This page tracks a search for the pressure that brings the band gap of ZnHgS2 (R3m) to 0.41 eV within 0.01 eV, with each run done in VASP at the PBE level. The settings open to us are 0, 2, 4 and 6 GPa, and no runs are possible in between.

At 0 GPa, the first calculation yields 0.35 eV. The first run used the setting at the very end of the range, and its result came out too low. That leaves only the settings on one side of it, so the next run used 4 GPa, which gave 0.47 eV. The linear estimate from the last two runs is about 2.0 GPa. The closest setting we can use is 2 GPa, which yields 0.41 eV. That is close enough to the target of 0.41 eV, and no further runs are needed.

Here is the full list of runs from this page, kept in the order we ran them.

```
pressure (GPa)  band gap (eV)
0                        0.35
4                        0.47
2                        0.41
```